Here I determine the biaxial strain in the (100) plane at which GaAsP2Se6 (P2_1) reaches a band gap of 0.53 eV, within 0.01 eV, by calculation with LDA in SIESTA. All structures were first relaxed with PBEsol, and I used them as they were. Runs are only possible at -2, -1, 0, +1 and +2 %.

My first calculation is at −1 %, and the result is 0.45 eV. Too low. I need a second run to see which way to move, and at +1 % I obtain 0.53 eV. That is close enough to the target of 0.53 eV, and I stop.